The aim was to find the biaxial strain in the (10-10) plane for which the Fermi velocity of Co2NiCu (R3m) equals 3.59 ×10⁵ m/s to within 0.01 ×10⁵ m/s. To this end, r2SCAN calculations were run with VASP 6.6.1. The calculations were based on structures relaxed in advance with PBEsol. For this search, computations are limited to the settings 0, +0.8, +1.6 and +2.4 %.

A first calculation was made at 0 %, yielding 3.63 ×10⁵ m/s. A value above the target was obtained in the first run, which used a setting at one end of the range. The search is therefore continued on the one remaining side, with +1.6 %. The result is 3.54 ×10⁵ m/s. According to a straight line through the last two runs, the target lies at about +0.71 %. The closest setting available, +0.8 %, gave 3.59 ×10⁵ m/s. The tolerance is met, and the search is concluded with three runs in total.